At what pressure does the density of Pd2Pt2Si3Ge (Pm) reach 10.949 g/cm³, within 0.050 g/cm³? We answer this with PBEsol calculations in SIESTA. Keep the available settings in mind. They are 0, 5, 10, 15 and 20 GPa, and nothing in between.

Our first setting is 5 GPa. It gives 10.688 g/cm³. The last value was too low. Since pressure raises the density, the right move is toward 10 GPa. The result there is 10.953 g/cm³. Good, that is within the tolerance. No more runs are needed. To hit exactly 10.949 g/cm³, interpolation between the runs suggests about 9.92 GPa.